Screening films that contain selenium by their ionisation energy

This search asks which of 9 films that contain selenium reaches an ionisation energy of 5.45 eV, within 0.04 eV. We use PBEsol in Quantum ESPRESSO 7.5 and calculate one candidate at a time.

We begin with what earlier calculations tell us: the band gap of every candidate, shown in the table below.

```json
[
  {"candidate": "Zn2SeS(11-20)", "crystal structure": "R3m", "film": "5.8 Å", "band gap (eV)": 2.109},
  {"candidate": "In2SeS(100)", "crystal structure": "Pmn2_1", "film": "6.0 Å", "band gap (eV)": 0.683},
  {"candidate": "Zn4CdSe4S(100)", "crystal structure": "Imm2", "film": "6.0 Å", "band gap (eV)": 1.884},
  {"candidate": "InAuSe2(11-20)", "crystal structure": "R3m", "film": "8.6 Å", "band gap (eV)": 1.025},
  {"candidate": "Pb2TeSe(100)", "crystal structure": "C2/m", "film": "21.7 Å", "band gap (eV)": 0.403},
  {"candidate": "CdHg4Te4Se(11-20)", "crystal structure": "R3m", "film": "9.1 Å", "band gap (eV)": 0.694},
  {"candidate": "ZnCd4Se2S3(100)", "crystal structure": "Imm2", "film": "8.2 Å", "band gap (eV)": 1.635},
  {"candidate": "ZnCd3Se2S2(11-20)", "crystal structure": "R3m", "film": "8.2 Å", "band gap (eV)": 1.606},
  {"candidate": "MgZn3Se2S2(11-20)", "crystal structure": "P3m1", "film": "5.9 Å", "band gap (eV)": 2.538}
]
```

A useful guide here comes from earlier results for films that contain selenium. In these, a larger band gap is mostly found together with a higher ionisation energy, and we chose candidates accordingly.

The calculation for Pb2TeSe(100), the first candidate, gives 4.07 eV.

That is too low. The next candidate should have a larger band gap, so we choose Zn2SeS(11-20), with 2.109 eV, and obtain 5.82 eV.

From a linear estimate based on the last two results, a band gap of about 1.748 eV should reach the target. The best match left is ZnCd4Se2S3(100), at 1.635 eV, which gives 5.90 eV.

Against the rule of thumb, ZnCd4Se2S3(100) takes us further from the target. The band gap is clearly not the whole story, but the search goes on. Since we are above the target, we look for a smaller band gap. For InAuSe2(11-20) it is 1.025 eV, and the result is 5.46 eV.

So this is the crystal that was sought, and the search ends at this point.